# Notes on thickness of a film with (0001) faces and the target mean nearest-neighbour distance of LiNbO3 (R-3)

Goal for LiNbO3 (R-3): find the thickness of a film with (0001) faces that gives a mean nearest-neighbour distance of 1.8889 Å, to within 0.0010 Å. Runs are done in Quantum ESPRESSO at the LDA level. Runs can be done only at 4.6, 9.2, 13.9 and 18.5 Å.

The first setting tried is 18.5 Å, which gives 1.9141 Å.

First run used the outermost setting, and the value was too high. That leaves settings on one side only. Next: 9.2 Å, which gives 1.9040 Å.

Continuing past the last setting, 4.6 Å is tried and yields 1.8890 Å.

Close enough to 1.8889 Å. Stopped after three runs.

For reference, here is the full list of runs so far, oldest first.

```
thickness (Å),mean nearest-neighbour distance (Å)
18.5,1.9141
9.2,1.9040
4.6,1.8890
```